The surface energy of films that contain gold and the search for a target value

This section asks which of 16 films that contain gold reaches a surface energy of 1.190 J/m², to within 0.030 J/m². Candidates are calculated one by one with EAM in LAMMPS 22 Jul 2025.

The candidates are listed below together with their mean nearest-neighbour distance. Each value is taken from earlier calculations.

```
candidate      crystal structure    film  mean nearest-neighbour distance (Å)
CuAu2(001)                  C2/c  11.4 Å                                2.653
AuPt3(111)            Cu3Au type   6.9 Å                                2.710
Zr4CoAu(100)                I422   6.7 Å                                2.761
Ag2Au3(001)                 Immm  14.3 Å                                2.807
Fe2CoAu(110)                Pmmm   6.4 Å                                2.529
Ni3Au2(10-11)               R-3m   4.7 Å                                2.479
AuPt(110)                 P4/mmm   7.9 Å                                2.749
Cu5Au2(100)                 C2/m  13.1 Å                                2.524
AgAu2(010)                  Immm   6.1 Å                                2.804
Au3Pd(100)                I4/mmm   4.1 Å                                2.722
Ag3Au(001)                  Pmmn  14.9 Å                                2.827
Co3Au(111)            Cu3Au type   6.3 Å                                2.559
AgAu2Pt3(010)               Amm2   8.3 Å                                2.657
TiAu4(110)                  I4/m   9.1 Å                                2.766
AgAu6(001)                  C2/m  19.1 Å                                2.804
AgAu4(001)                  C2/m   6.1 Å                                2.753
```

Among films that contain gold, a larger mean nearest-neighbour distance mostly goes with a lower surface energy, as earlier results show. The search uses this to choose the next candidate.

The first calculation is for Zr4CoAu(100). It yields a surface energy of 1.328 J/m². Since the result is too high, Ag3Au(001) is chosen next for its larger mean nearest-neighbour distance of 2.827 Å. It yields 1.026 J/m². A result that is too low calls for a smaller mean nearest-neighbour distance. The candidate TiAu4(110) has 2.766 Å. It yields 1.160 J/m². This crystal is therefore the one that was sought.